Looking for the biaxial strain in the (0001) plane that puts the mean nearest-neighbour distance of Pt6RhIr (P-6m2) at 2.695 Å to within 0.006 Å, using SevenNet-0 calculations in SevenNet 0.13.0. The available settings are limited to -3.6, -2.4, -1.2 and 0 %, and the answer must be sought among these.

First run at 0 %: 2.764 Å. The value so far is too high. Since stretching a crystal usually moves its atoms apart, the next run uses -1.2 %, which gives 2.741 Å.

From a straight line through the two latest results, the target should be near -3.6 %. At -3.6 %, the closest option, the result is 2.682 Å. -3.6 % and -1.2 % enclose the target. Trying -2.4 %, which sits between them, gives 2.712 Å. So the available settings skip over the target: -3.6 % and -2.4 % are adjacent, their results straddle 2.695 Å, and both are outside the tolerance. Closest is -3.6 % at 2.682 Å. Linear interpolation between them suggests about -3.1 %.